# How the biaxial strain in its plane changes the electron affinity of HfSeS (single layer)

The target is an electron affinity of 5.055 eV for HfSeS (single layer). A deviation of up to 0.006 eV is acceptable. We change the biaxial strain in its plane and calculate with r2SCAN in GPAW 26.7.0. Keep in mind that only a few settings are available. They are -1, 0, +1 and +2 %.

First we try 0 %. We obtain 5.012 eV. The target is higher than this. With only one run, the direction is unknown. So we also calculate at +1 %, which yields 4.971 eV. The last two runs define a straight line. That line hits the target near -1.0 %. We run at -1 %, the nearest setting, and obtain 5.053 eV. The result is close enough to the target of 5.055 eV. We can stop the search now.

Every run we made so far appears in the table below. The runs are listed from first to last.

| strain (%) | electron affinity (eV) |
|---|---|
| 0 | 5.012 |
| 1 | 4.971 |
| -1 | 5.053 |